We want the biaxial strain in the (001) plane at which Ta (bcc) has a density of states near the Fermi level of 1.408 states/eV per atom. A tolerance of 0.004 states/eV per atom is allowed. The runs use optB88-vdW in SIESTA. The available settings are 0, +1, +2 and +3 %. No other values can be run.

First run: 0 %. Result: 1.361 states/eV per atom. As the first run was made at an end of the range and fell short, there is just one direction left to explore. Trying +1 % gives 1.377 states/eV per atom. The last two runs define a straight line. It meets the target at roughly +2.9 %. At +3 %, the nearest setting, we get 1.447 states/eV per atom. The linear estimate from the last two runs is about +1.9 %. We take +2 %, the closest available setting. The result is 1.409 states/eV per atom. Close enough. The search stops after four runs.